The task is to locate the pressure at which ZrTiO4 (P-4m2) reaches a lattice parameter a of 3.496 Å, with a tolerance of 0.002 Å. Calculations were done with PBE in Quantum ESPRESSO. Only the following settings can be checked: 0, 2, 4 and 8 GPa.

Run 1 was made at 2 GPa and gave 3.504 Å.
So far the value is too high, and pressure usually shortens the lattice parameters. On that basis 8 GPa is next. Outcome: 3.478 Å.
Drawing a straight line through the last two results puts the target near 3.8 GPa. At 4 GPa, the nearest setting available, the result is 3.495 Å.
Since this is within tolerance, the search ends after three runs.

Run log, in chronological order:

| pressure (GPa) | a (Å) |
|---|---|
| 2 | 3.504 |
| 8 | 3.478 |
| 4 | 3.495 |